Here we look for a crystal with a minimum optical phonon frequency of 154.5 cm⁻¹, within 5.0 cm⁻¹, among 10 crystals that contain indium. One candidate at a time is calculated with LDA using CP2K.

Before we start, let's look at the mean nearest-neighbour distance of each candidate, as found in earlier calculations.

| candidate | mean nearest-neighbour distance (Å) |
|---|---|
| ScIn3N4 (P-43m) | 2.10 |
| ScInGeTe4 (R3m) | 2.83 |
| InS (P6_3/mmc) | 2.50 |
| In5TlBi6 (P-4m2) | 3.09 |
| InBO3 (R-3c) | 1.53 |
| Ga2InAs3 (P3m1) | 2.46 |
| AlGaIn2Sb4 (R3m) | 2.68 |
| YSc2InN4 (I-4m2) | 2.22 |
| InTlSe2 (I4/mcm) | 2.80 |
| GaInS2 (P-6m2) | 2.41 |

What do earlier results for crystals that contain indium tell us? Mostly, a larger mean nearest-neighbour distance goes together with a lower minimum optical phonon frequency, and we will let this guide the choice.

First on the list is InTlSe2, which gives a minimum optical phonon frequency of 14.6 cm⁻¹. That falls short, so the next candidate is InBO3, with a smaller mean nearest-neighbour distance of 1.53 Å. Its result is 152.5 cm⁻¹. This crystal matches the target, which ends the search after two runs.